Which of the crystals of space group I4/mmm that contain lead meets a target shear modulus

Among 12 crystals of space group I4/mmm that contain lead, one with a shear modulus of 5.12 GPa within 0.60 GPa is the goal. We compute the shear modulus candidate by candidate with PET-OMat-S in UPET.

For each candidate, earlier calculations already provide the formation energy. The following table summarises these values.

```json
[
  {"candidate": "SnPb4Se5", "formation energy (eV/atom)": -0.5393},
  {"candidate": "YScPb", "formation energy (eV/atom)": -0.4843},
  {"candidate": "SnPb2SeS2", "formation energy (eV/atom)": -0.5095},
  {"candidate": "Cu2PbS2", "formation energy (eV/atom)": -0.2545},
  {"candidate": "BaMnPb2", "formation energy (eV/atom)": -0.0756},
  {"candidate": "CaMnPb2", "formation energy (eV/atom)": -0.0361},
  {"candidate": "Pb5Te4S", "formation energy (eV/atom)": -0.4130},
  {"candidate": "AlPb2", "formation energy (eV/atom)": 0.1577},
  {"candidate": "CdPb2Te2Se", "formation energy (eV/atom)": -0.3880},
  {"candidate": "ZnPb2Te2Se", "formation energy (eV/atom)": -0.3210},
  {"candidate": "MgPb2Te2Se", "formation energy (eV/atom)": -0.5575},
  {"candidate": "HgPb4Se5", "formation energy (eV/atom)": -0.4471}
]
```

The search draws on a trend among crystals of space group I4/mmm that contain lead: in earlier results, those with a higher formation energy mostly show a lower shear modulus.

First in line is Pb5Te4S, with a calculated shear modulus of 19.48 GPa. Since the value is too high, the search moves to CaMnPb2, whose formation energy is higher at -0.0361 eV/atom. Its result is 8.11 GPa. To bring the result down, the next candidate is AlPb2, whose formation energy of 0.1577 eV/atom is higher. It gives 5.13 GPa. This crystal fits the target of 5.12 GPa, and the search concludes after three runs in total.